To find the biaxial strain in the (0001) plane at which NaScO2 (R-3m) had a volume per atom of 11.62 Å³, within 0.04 Å³, a series of PBEsol calculations was run in VASP 6.6.1. The calculations were restricted to the settings -1.5, 0, +1.5 and +3 %, and no other values were accessible.

A first run was made at +1.5 % and gave 11.89 Å³. Because stretching a crystal usually gives it more volume, and the value obtained so far was too high, the appropriate next setting was 0 %. It gave 11.62 Å³. This was within the tolerance, and the search ended there.